A crystal with a set band gap among crystals that contain gallium

10 crystals that contain gallium are candidates. Target band gap: 1.22 eV, within 0.04 eV. Each is calculated in turn with revTPSS in VASP. The input structures are PBE+D3(BJ) relaxed structures. Mean atomic mass, already known, for each candidate:

| candidate | structure | mean atomic mass (u) |
|---|---|---|
| GaS | R3m | 50.89 |
| GaInSeS | P3m1 | 73.89 |
| GaS | zinc blende | 50.89 |
| GaInSe2 | R3m | 85.62 |
| Ga3In3Te2Se4 | Cm | 93.73 |
| Ga3InSe4 | P3m1 | 79.98 |
| Ga2In2SeS3 | P3m1 | 68.03 |
| GaS | P6_3mc | 50.89 |
| Ga2SeS | P-6m2 | 62.62 |
| GaIn3Se2S2 | P3m1 | 79.53 |

For crystals that contain gallium, earlier results link a higher mean atomic mass mostly to a smaller band gap, which guides the next choice.

Start with GaS (P6_3mc). Its band gap is 1.53 eV. This is too high, so a crystal with a higher mean atomic mass is taken next: Ga2SeS, whose mean atomic mass is 62.62 u. It gives 1.23 eV. This is the crystal sought, found after two runs.